Search for a specified work function among films that contain niobium

This memo describes a search among 13 films that contain niobium for one with a work function of 4.014 eV, within 0.040 eV. Candidates are calculated one by one with PBE in GPAW 26.7.0.

The following table summarises the mean nearest-neighbour distance of the candidates, taken from earlier calculations.

```
candidate        crystal structure                     film  mean nearest-neighbour distance (Å)
TiNbAlC(11-20)               P-6m2                    4.6 Å                                2.238
NbC(001)                         –   9 Å, Nb at the surface                                2.141
NbBi(110)                   I4_1md                    5.5 Å                                2.787
Zr2TiNbSi4(100)                  –   8 Å, Nb at the surface                                2.515
Ti3Ta2NbC6(100)               C2/m                    9.3 Å                                2.137
Nb2TeC(100)                   Imm2                    8.0 Å                                2.307
Nb3AsP2(010)                  Imm2                   10.1 Å                                2.496
Nb3W(110)                    Fm-3m                    4.6 Å                                2.659
NbW2Si6(001)                  C2/m                    4.5 Å                                2.556
Sc2Nb3C5(001)                    –  11 Å, Sc at the surface                                2.176
Nb3Fe2(110)                      –  12 Å, Fe at the surface                                2.594
NbVAsP(100)                   Imm2                    5.0 Å                                2.460
TaNbAl6(010)                  C2/m                    3.9 Å                                2.657
```

Among films that contain niobium, a larger mean nearest-neighbour distance has in earlier results mostly gone with a larger work function. The choice of candidates is guided accordingly.

The search begins with Zr2TiNbSi4(100). Its work function is calculated as 3.868 eV.

With the result too low, a candidate with a larger mean nearest-neighbour distance is selected, namely Nb3Fe2(110) at 2.594 Å. It yields 4.033 eV.

The search is therefore complete, with this crystal as the result after two runs.